This page records a search among 13 films with (001) faces for an ionisation energy of 4.530 eV, within 0.100 eV. Each candidate is calculated in turn with PBE in GPAW 26.7.0. Prior to these calculations, the structures were relaxed with PBEsol. The band gap of each candidate, known from earlier calculations, is listed in the table below.

```
candidate       crystal structure                     film  band gap (eV)
Os3Te2Se4(001)                  –   9 Å, Te at the surface            0.2
Zr3Hf2O10(001)                  –   8 Å, Hf at the surface            3.1
KF(001)                 rock salt                   21.2 Å            5.0
Si5Se2O8(001)                   –   9 Å, Se at the surface            2.4
Ti2SeO3(001)                    –   9 Å, Se at the surface            1.7
Ta2NbN5(001)                    –  10 Å, Nb at the surface            1.2
HfGeO4(001)                I4_1/a                   10.4 Å            3.8
ZnO(001)                rock salt                    4.3 Å            0.8
Si3Ge(001)                   P2/m         13.4 Å, H-capped            0.8
CsCNO(001)                   Pnma                   11.2 Å            4.4
TiO2(001)                  P2_1/c                    4.9 Å            2.8
RbSO2F(001)                P2_1/m                   20.4 Å            4.0
Si(001)                      C2/m          7.9 Å, H-capped            1.2
```

Among films with (001) faces, a larger band gap has mostly been found together with a higher ionisation energy in earlier results. The choice of the next candidate was guided by this.

The first candidate is ZnO(001), for which 5.171 eV is obtained. The result is above the target. Os3Te2Se4(001), whose band gap is smaller (0.2 eV), is calculated next, and 4.450 eV is obtained. This crystal is therefore the one that was sought, and the search ends after two runs.